### Tuning the density of Ta3Nb2VN6 (Pm) by means of the biaxial strain in the (100) plane

This workflow searches for the biaxial strain in the (100) plane that brings the density of Ta3Nb2VN6 (Pm) to 11.415 g/cm³ (tolerance 0.020 g/cm³). Each run is a PBE calculation in VASP. Runs are possible at -3, -2, -1 and 0 % and at no other setting.

Starting at 0 % gives a value of 11.268 g/cm³. At this point the result is too low. It is known that stretching a crystal usually lowers its density, so the search moves to −2 %, obtaining 11.589 g/cm³. A straight line through the last two runs reaches the target at about −0.9 %. The nearest available setting is −1 %, which gives 11.428 g/cm³. With this value inside the tolerance, the workflow finishes.